I wanted to find the pressure at which WGe2 (I4/mmm) has a volume per atom of 14.896 Å³ (tolerance 0.020 Å³), so I ran UPET with PET-MAD-S 1.6 at several settings. The settings available to me are 0, 1.5, 3 and 4.5 GPa, and nothing in between.

At 0 GPa, the first result was 15.021 Å³. The last result was too high, and since pressure lowers the volume per atom, 3 GPa was the sensible next setting. That run gave 14.768 Å³. From a linear estimate based on the last two results, the target should lie near 1.5 GPa. I ran the closest available setting, 1.5 GPa, and got 14.890 Å³. That falls within the tolerance, so I did not need further runs. It took three runs in all.

Listed in the order I made them, these are all the runs mentioned above.

```
pressure (GPa)	volume per atom (Å³)
0	15.021
3	14.768
1.5	14.890
```